A search over crystals that contain cadmium for a given minimum direct gap

The task is to pick out, from 10 crystals that contain cadmium, a crystal whose minimum direct gap is 1.516 eV within 0.200 eV. Each candidate is calculated in turn with PBE, using FLEUR. The relaxation of the structures was done separately, with PBEsol, before these calculations.

The table below gives the known mean atomic mass of each candidate.

\begin{tabular}{lr}
\hline
candidate & mean atomic mass (u) \\
\hline
Mg2ZnCdS4 (P3m1) & 44 \\
Mg3CdF8 (C2/m) & 28 \\
CdHF (half-Heusler) & 44 \\
ZnGa4CdO8 (F-43m) & 42 \\
MgCdSe2 (I-42d) & 74 \\
SrCdF4 (R-3m) & 46 \\
ZnCdSe2 (P3m1) & 84 \\
AlInCdO4 (R3m) & 45 \\
Zn2CdTe2Se (P3m1) & 96 \\
ZnCdTeSe (R3m) & 96 \\
\hline
\end{tabular}

What helps here is that, for crystals that contain cadmium, earlier results show a higher mean atomic mass mostly going with a smaller minimum direct gap. I picked candidates on that basis. The first calculation, for Mg3CdF8, gave 5.352 eV. The value is too high, so the next choice was Zn2CdTe2Se, whose mean atomic mass is higher at 96 u. It came out at 0.239 eV. The result lies below the target. The next candidate was MgCdSe2, with a lower mean atomic mass of 74 u, and it gave 1.613 eV. That matches the target of 1.516 eV within the tolerance, so this is the crystal I was looking for. It took three runs to find it.